Our aim was to find a candidate among 11 crystals that contain indium with a band gap within 0.10 eV of 1.49 eV. The calculations were done one crystal at a time in VASP with r2SCANh. All crystal structures come from an earlier relaxation with PBEsol.

We already have the mean atomic mass for all candidates. It is given in the following table.

| candidate | mean atomic mass (u) |
|---|---|
| InP (zinc blende) | 73 |
| ScInN2 (P3m1) | 47 |
| AlGaIn2O6 (R3) | 42 |
| YScInN3 (P3m1) | 48 |
| AlIn3Sb3As (R3m) | 101 |
| GaIn4Sb3P2 (Imm2) | 96 |
| ScInN2 (P-6m2) | 47 |
| Ga3InSb4 (P-43m) | 101 |
| ScAl2InO6 (Cm) | 31 |
| Ga2InN3 (R3) | 49 |
| GaInAg2O4 (P2/m) | 58 |

For crystals that contain indium, a higher mean atomic mass usually goes along with a smaller band gap, based on earlier results. This helped us choose the next candidate. For AlIn3Sb3As, our first candidate, we get a band gap of 0.89 eV. This is lower than we want, so we went to GaIn4Sb3P2, whose mean atomic mass of 96 u is lower. We get 0.64 eV. The result for GaIn4Sb3P2 is further from the target than before, which the rule of thumb did not predict. The mean atomic mass is only part of the story, and the search goes on. Because the result lies below the target, the choice falls on a crystal with a lower mean atomic mass, namely GaInAg2O4 (58 u). The calculated value is 1.55 eV. This crystal fits the target of 1.49 eV, and the search ends after three runs.